### Searching among crystals of space group I-4 for a chosen band gap

We look for a crystal with a band gap of 1.7 eV, within 0.2 eV, among 11 crystals of space group I-4, calculating one candidate after another with PBE in SIESTA. Here are the candidates alongside their volume per atom, as found in earlier calculations.

| candidate | volume per atom (Å³) |
|---|---|
| AlGaHg2S4 | 24.7 |
| Hf2SiGeO8 | 10.3 |
| AlCdSbS4 | 25.9 |
| MgGa2GeN4 | 12.1 |
| Cu2ZnSnSe4 | 24.3 |
| AlGaAu2S4 | 22.0 |
| Zr2SiGeO8 | 10.5 |
| Mg5Te4Se | 33.5 |
| CaLa4CdSe8 | 27.0 |
| GaPO4 | 14.8 |
| ZrHf5N8 | 15.7 |

Earlier results for crystals of space group I-4 show that those with a larger volume per atom mostly have a smaller band gap, which helps to guide the choice.

First up is Hf2SiGeO8: its band gap comes out at 4.2 eV.

The last result is too high. Going to a larger volume per atom means AlGaAu2S4, with 22.0 Å³, and its result is 0.5 eV.

From the last two results, the linear estimate is a volume per atom of about 18.2 Å³. ZrHf5N8 comes nearest among those not yet tried, with 15.7 Å³, and gives 1.7 eV.

This crystal is the one the search set out to find.